W (bcc): finding the pressure that gives a target density

The aim was a density of 19.97 g/cm³ for W (bcc), within 0.02 g/cm³, by varying the pressure. Calculations used EAM in LAMMPS 22 Jul 2025. Only 0, 2, 4 and 6 GPa are available as settings for the runs.

We started at 0 GPa. This gives 19.72 g/cm³.

The current result is too low. Because pressure raises the density, the search moved to 2 GPa, which gave 19.85 g/cm³.

A straight line through the last two runs reaches the target at about 3.8 GPa. The nearest available setting is 4 GPa, which gives 19.97 g/cm³.

This meets the target within the tolerance. The search required three runs.